I ask at which biaxial strain in the (001) plane the birefringence of TiO2 (I4_1/amd) reaches -0.121, within 0.001, and answer this with PBEsol calculations in VASP 6.6.1. The settings available to me were -3, -2, -1 and 0 %, and I have no results in between.

My first run, at 0 %, gives -0.113.

I began at an extreme of the setting range and obtained a value above the target. That left settings on one side only, and I continued with -2 %, which yielded -0.128.

The last two runs, joined by a straight line, put the target at roughly -1.1 %. At -1 %, the nearest available setting, I find -0.121.

The result agrees with -0.121 within the tolerance, which concluded the search. In total I made three runs.